Question: at what pressure does the product of resistivity and mean free path of In (I4/mmm) reach 6.80 ×10⁻¹⁶ Ω m², within 0.05 ×10⁻¹⁶ Ω m²? I answered this with PBE calculations in VASP. Only 0, 2, 4 and 8 GPa can be run, and nothing in between.

Starting at 2 GPa gives 7.12 ×10⁻¹⁶ Ω m². That is too high, and one run does not show which direction helps, so I ran 8 GPa as well: 6.55 ×10⁻¹⁶ Ω m².

From a linear estimate the target lies at about 5.4 GPa, so next is 4 GPa, the closest available. It gives 6.83 ×10⁻¹⁶ Ω m². The target was 6.80 ×10⁻¹⁶ Ω m², and this result is within the tolerance, which ends the search.

For reference, here are the runs in the sequence they were done.

| pressure (GPa) | resistivity × mean free path (×10⁻¹⁶ Ω m²) |
|---|---|
| 2 | 7.12 |
| 8 | 6.55 |
| 4 | 6.83 |